To settle which pressure yields a band gap of 3.40 eV for Mg3Zn2CdO6 (P3m1), within 0.01 eV, a series of HSE06@PBE calculations was run in GPAW. The structures themselves were not optimized in this step but had already been relaxed with PBEsol. Runs are available at 0, 2.5, 5 and 7.5 GPa and at no other settings.

The search begins at 0 GPa, where the result is 3.25 eV. Since the opening run was already at an extreme setting and fell short, the search could only move in one direction from there. It turned next to 2.5 GPa, which yields 3.33 eV.

A linear estimate from the last two runs points to roughly 4.7 GPa, so the next run uses the nearest available setting, 5 GPa, and yields 3.40 eV. With that, the target of 3.40 eV is met within the tolerance, and three runs turned out to be enough.